Finding a target bulk modulus among crystals that contain arsenic

The task is to find, among 12 crystals that contain arsenic, one with a bulk modulus of 88.1 GPa, to within 2.0 GPa. Each candidate is calculated separately with PET-OMAD-S in UPET 0.3.1. Previous calculations provide the mean nearest-neighbour distance of each candidate. They are listed in the table below.

```
candidate      structure  mean nearest-neighbour distance (Å)
Ga5InAs4N2            Pm                               2.1956
ScAs           rock salt                               2.7060
AlIn2As3            P3m1                               2.5429
Al5AsP4             Imm2                               2.3755
Al2Ga3As2P3           Cm                               2.3765
KZnAs           P6_3/mmc                               2.7858
In8SbAs6P           Pmm2                               2.6239
Ga5As2P2N            R3m                               2.2551
GaIn3Bi2As2          R3m                               2.6769
AlGa3InAs5           R3m                               2.4695
AlGaIn2Sb2As2         Pc                               2.5492
Ga3AsPN             P3m1                               2.1786
```

Earlier data on crystals that contain arsenic show a tendency that helps here. Those with a larger mean nearest-neighbour distance mostly have a lower bulk modulus, and the next candidate is chosen accordingly.

1. The search starts with Al5AsP4, which gives 79.4 GPa.
2. The result falls short, and the next choice is Ga5As2P2N, whose mean nearest-neighbour distance of 2.2551 Å is smaller. It yields 80.2 GPa.
3. That is too low, so the next candidate has a smaller mean nearest-neighbour distance: Ga3AsPN, with 2.1786 Å. It gives 88.5 GPa.

This crystal is the one that was looked for, so the search ends here.